Mg2Cd4Se3S3 (P3m1): band gap against pressure

We look for the pressure at which Mg2Cd4Se3S3 (P3m1) has a band gap of 1.08 eV. A deviation of up to 0.01 eV is accepted. Each run is a PBEsol calculation with GPAW. Runs can be done at 0, 2, 4, 6 and 8 GPa and nowhere else. Any answer has to come from one of these settings.

At 0 GPa, the first calculation gives 0.98 eV.

The opening run used one end of the settings. Its value is below what we want. Only the settings on one side can help now. With 2 GPa, the result is 1.04 eV.

A straight line through the last two points hits the target near 3.3 GPa. Running at 4 GPa, the closest setting, gives 1.10 eV.

2 GPa and 4 GPa are neighbours among the available settings. Their results bracket the target of 1.08 eV. Neither result is close enough. The better of the two is 4 GPa, which gives 1.10 eV. On a straight line between them, the target would sit at about 3.3 GPa.

Here is the full list of runs. The order is the order in which they were made.

| pressure (GPa) | band gap (eV) |
|---|---|
| 0 | 0.98 |
| 2 | 1.04 |
| 4 | 1.10 |